## Search among crystals that contain calcium by formation energy

This section searches 9 crystals that contain calcium for one with a formation energy of -1.8562 eV/atom, within 0.0900 eV/atom, calculating one candidate at a time with r2SCAN in VASP. For each candidate, earlier calculations provide the mean nearest-neighbour distance:

```
candidate   structure  mean nearest-neighbour distance (Å)
Ca3MgTe8          R-3                               2.8920
Ca3PbO          Pm-3m                               2.6276
CaMg3Te8          R-3                               2.8495
CaCu2GeSe4      I-42m                               2.4556
CaCuO2         P4/mmm                               2.0640
Ca2NbO4        I4/mmm                               2.0648
CaZnO2           Cmmm                               2.0442
CaTeO4           Cmcm                               1.9031
Ca2MgWO6       P2_1/c                               2.0222
```

For crystals that contain calcium, earlier results point to a trend: a larger mean nearest-neighbour distance mostly comes with a higher formation energy. The choice of candidates follows it. The search begins with Ca2MgWO6, which gives -3.0415 eV/atom. Since the result is too low, the next candidate has a larger mean nearest-neighbour distance. Ca3PbO, with 2.6276 Å, gives -1.7763 eV/atom. With this crystal found, the search is complete after two runs.